Setting the density of Fe2CoNi5 (Pmmm) by variation of biaxial strain in the (100) plane

For Fe2CoNi5 (Pmmm), the biaxial strain in the (100) plane is varied until the density comes to 9.296 g/cm³ within 0.010 g/cm³. Method: PBEsol, program: the unnamed code. Calculations can be carried out at -2.4, -1.6, -0.8 and 0 % and at no other settings.

At 0 %, 9.092 g/cm³ is obtained. The value so far is too low. Since stretching a crystal usually lowers its density, the next setting was taken on the side this indicates: -1.6 %, which gave 9.222 g/cm³. By a straight line through the two latest results, the target lies at about -2.51 %. The run at -2.4 %, nearest to it, gives 9.293 g/cm³. This falls within the tolerance, so no further settings were tried.

A record of all runs, in chronological order, is given below.

```
strain (%)  density (g/cm³)
0                     9.092
-1.6                  9.222
-2.4                  9.293
```